### Selecting from crystals of space group R3m by their Debye temperature

We look for a Debye temperature of 152.4 K, to within 10.0 K, among 16 crystals of space group R3m, calculating the candidates one by one with PET-OMAD-S in UPET. From earlier calculations, the volume per atom of each candidate is already known, and the table below lists these values.

| candidate | volume per atom (Å³) |
|---|---|
| AlGa3P4 | 20.197 |
| CsGeBr3 | 33.526 |
| Y2Al2GaN5 | 13.491 |
| Si7Sn | 21.595 |
| AlCdPS | 22.178 |
| Ga2In5As7 | 26.709 |
| Hf3CN | 14.078 |
| GaInAs2 | 25.518 |
| GaIn4Sb5 | 33.408 |
| In4SbAs2P | 28.995 |
| CaZrPN | 16.377 |
| Mg2Cd6Se5S3 | 20.818 |
| Al2In2SbAs3 | 27.090 |
| MgCd3Te2S2 | 28.812 |
| Ti4PdPt3SiSn3 | 18.632 |
| Ti2Ta3Si2C3 | 12.809 |

Within crystals of space group R3m, earlier results show the volumes per atom and Debye temperatures mostly moving in opposite directions, with a larger volume per atom usually meaning a lower Debye temperature. This is what guides our choice.

1. We start with MgCd3Te2S2, which gives 187.8 K.
2. Too high, so we move to a larger volume per atom and try In4SbAs2P (28.995 Å³). Its result is 225.0 K.
3. The result for In4SbAs2P moved away from the target, against the rule of thumb, so the volume per atom is not all that counts. We carry on with the search. To bring the result down, we choose CsGeBr3, whose volume per atom is larger at 33.526 Å³. The calculation gives 148.4 K.

So this is the crystal in question, and no further candidates need to be checked.